The thickness of a film with (110) faces is sought at which GaAs (zinc blende) has a mean nearest-neighbour distance of 2.469 Å (tolerance 0.002 Å). Runs are done with PBE in VASP. Calculations are restricted to the settings 4.1, 8.2, 12.2 and 16.3 Å.

The initial calculation is made at 4.1 Å and returns 2.429 Å.

Setting 8.2 Å was chosen next. The first run, at the end of the available range, had given a value below the target, which leaves only settings on one side. The run with 8.2 Å gives 2.470 Å. 8.2 Å gives 2.470 Å, which is within tolerance. The search is complete after two runs.